The strain along [100] under uniaxial stress that brings Cd3Hg3Se2S4 (Cm) to a chosen volume per atom

At what strain along [100] under uniaxial stress does the volume per atom of Cd3Hg3Se2S4 (Cm) reach 28.018 Å³, within 0.010 Å³? Calculations with SevenNet-0 in SevenNet answer the question. The calculations could be run only at -1.6, -0.8, 0, +0.8 and +1.6 %.

The first run, at -0.8 %, gives 27.842 Å³.
So far the value is too low. Physics tells us that stretching a crystal usually gives it more volume. That points the search toward 0 %. The run there gives 27.901 Å³.
Drawing a straight line through the last two results points to about +1.59 %. The closest setting we can use is +1.6 %. It gives 28.015 Å³.
That counts as a match for 28.018 Å³. The search stops after three runs.

For reference, the following table collects each run from the text in its original order.

| strain (%) | volume per atom (Å³) |
|---|---|
| -0.8 | 27.842 |
| 0 | 27.901 |
| 1.6 | 28.015 |